At which share of Ge replaced by Al does the density of RuGe (CsCl type) reach 7.904 g/cm³, within 0.100 g/cm³? Calculations with PBE in the unnamed code answer this. Calculations are available only at the following settings: 0, 25, 50, 75 and 100 %.

At 0 %, the first calculation gives 10.298 g/cm³. Since the first run already sat at one end of the range of settings and its value was too high, the remaining candidates all lie on one side of it. Of these, 25 % comes next, and it gives 9.777 g/cm³. The last step went the right way but not far enough, so the next run is at 50 %, further on. It gives 9.203 g/cm³. Since the last step helped but did not go far enough, the next run is at 75 %. It gives 8.545 g/cm³. A linear estimate from the last two runs puts the target at about 99 %. The nearest setting we can use is 100 %, and it gives 7.844 g/cm³. This lies close enough to the target, and we stop here.